Search among crystals that contain arsenic for a prescribed minimum direct gap

The search covers 15 crystals that contain arsenic, with the aim of finding a minimum direct gap of 0.35 eV (tolerance 0.08 eV). Candidates were calculated one after another with PBEsol in Quantum ESPRESSO.

Values of the formation energy from earlier calculations are collected below for all candidates.

| candidate | structure | formation energy (eV/atom) |
|---|---|---|
| K4CdAs2 | R-3m | -0.3956 |
| Al3In2AsP4 | R3m | -0.3891 |
| Al2Ga6AsP7 | P3m1 | -0.4203 |
| Li3As | P6_3/mmc | -0.7156 |
| Al3AsP2 | P3m1 | -0.5239 |
| Ga3AsP2 | I-4m2 | -0.3685 |
| BaAlAsO3F2 | P-62c | -2.4884 |
| Ga4InAsP4 | R3m | -0.3267 |
| AlGa2Sb2As | P3m1 | -0.1872 |
| TaAsO4 | Cmmm | -2.0157 |
| GaInAsP | I2_12_12_1 | -0.2559 |
| Al2CuAsS2 | I-4m2 | -0.6650 |
| Al4AsP3 | Cm | -0.5377 |
| AlGa3InAs5 | Imm2 | -0.2987 |
| CsSr2AsI2 | P-6m2 | -1.4770 |

For crystals that contain arsenic, earlier results indicate that the minimum direct gap tends to be smaller when the formation energy is higher. This was used to select the next candidate.

The search starts with BaAlAsO3F2, which gives 2.52 eV. Since the value exceeds the target, Ga3AsP2 was taken next because of its higher formation energy of -0.3685 eV/atom. The result is 1.27 eV. The result is too high. The next candidate, AlGa2Sb2As, has a higher formation energy (-0.1872 eV/atom) and gives 0.17 eV. A straight line through the last two points reaches the target at a formation energy of about -0.2169 eV/atom. Among the candidates not yet calculated, GaInAsP (-0.2559 eV/atom) is closest and yields 0.36 eV. This crystal is the one sought, and the search ends after four runs.